### Finding the pressure that gives SrS (rock salt) its desired mean nearest-neighbour distance

The aim here is to find the pressure at which SrS (rock salt) attains a mean nearest-neighbour distance of 3.0023 Å, to within 0.0040 Å. The answer comes from calculations with PET-OMat-S, run in UPET. Within this study, a crystal can be computed at 0, 1.5, 3 and 4.5 GPa only.

A first calculation at 0 GPa yields 3.0313 Å.
It is well established that pressure usually brings the atoms closer together. As the current result was too high, the setting 3 GPa was the sensible next choice, and it returned 2.9763 Å.
A linear estimate from the two most recent results points to roughly 1.6 GPa. The closest setting that can be used is 1.5 GPa, and it yields 3.0025 Å.
The value is acceptably close to 3.0023 Å, and no further runs are required.